This search looked among 16 crystals that contain antimony for one with a bulk modulus of 77.4 GPa, within 2.0 GPa. Candidates were calculated one after another using r2SCAN in the unnamed code. The table below lists the volume per atom of the candidates, taken from earlier calculations.

| candidate | structure | volume per atom (Å³) |
|---|---|---|
| AlB2Sb2As | P3m1 | 19.8 |
| In4SbAsP2 | Amm2 | 28.7 |
| BaSr2CaSb2O | I4mm | 31.3 |
| Al2InSbAs2 | P3m1 | 26.7 |
| Tl4Bi3Sb | I4/mmm | 31.2 |
| Gd4BiSbN4 | P4/mmm | 21.7 |
| ZnSiSbAs | I2_12_12_1 | 24.4 |
| Mg3Sb2 | P-3m1 | 26.2 |
| InSb | P4/mmm | 27.2 |
| PtSb | NiAs type | 20.9 |
| AlGaBSb3 | Imm2 | 25.3 |
| BiSb7 | R3m | 32.5 |
| In6SbAsP4 | C222 | 27.6 |
| MgSiSbAs | I2_12_12_1 | 26.6 |
| NaSbSe2 | R-3m | 25.8 |
| ThSb2 | P4/nmm | 29.8 |

Earlier results for crystals that contain antimony showed that those with a larger volume per atom mostly had a lower bulk modulus. This guided the choice of candidates.

First, PtSb was calculated, giving 137.7 GPa.

The value exceeded the target, so the search moved to a larger volume per atom, taking ThSb2 (29.8 Å³). It gave 77.4 GPa.

With 77.4 GPa, ThSb2 came within the tolerance, and the search stopped after two runs.